Search over biaxial strain in the (001) plane for a target mean nearest-neighbour distance in SiSe2 (C2)

For SiSe2 (C2), the biaxial strain in the (001) plane was sought at which the mean nearest-neighbour distance equalled 2.2968 Å to within 0.0007 Å. All runs used PET-OMAD-S in UPET. Runs were restricted to -2, -1, 0, +1 and +2 %.

The first run, at -2 %, gave 2.2838 Å. Because stretching a crystal usually moves its atoms apart, and because the value so far was too low, the search continued with -1 %. This run gave 2.2869 Å.

A linear estimate from the last two results put the target at about +2.2 %. The run was made at +2 %, the closest setting, and gave 2.2968 Å. This was within the tolerance, and the search ended after three runs.